I wanted one of 8 crystals that contain selenium with an effective electron mass of 0.303 mₑ, within 0.004 mₑ. The candidates were calculated one by one with HSE06 in the unnamed plane-wave code. Earlier calculations give the following band gap for the candidates:

| candidate | structure | band gap (eV) |
|---|---|---|
| Cu2HgSiSeS3 | Cm | 1.5 |
| ZnHg3Se4 | Cm | 0.3 |
| AlTlCu2SeS3 | P1 | 1.2 |
| Y2Cu2SeSO2 | Imma | 2.5 |
| FeAg2GeSe4 | Pmn2_1 | 1.1 |
| GaAg2BSe4 | I-4 | 1.9 |
| Ga3CuAs2Se2 | P-4m2 | 0.9 |
| ZnSe | zinc blende | 2.3 |

What helps here is that, in earlier results for crystals that contain selenium, a larger band gap has mostly come with a larger effective electron mass. So the band gap can guide which one to check.

I started with ZnSe, which gives 0.130 mₑ. That's below the target. Next is Y2Cu2SeSO2, whose band gap is larger at 2.5 eV, and it gives 0.302 mₑ. This crystal fits 0.303 mₑ, which means the search is over after two runs.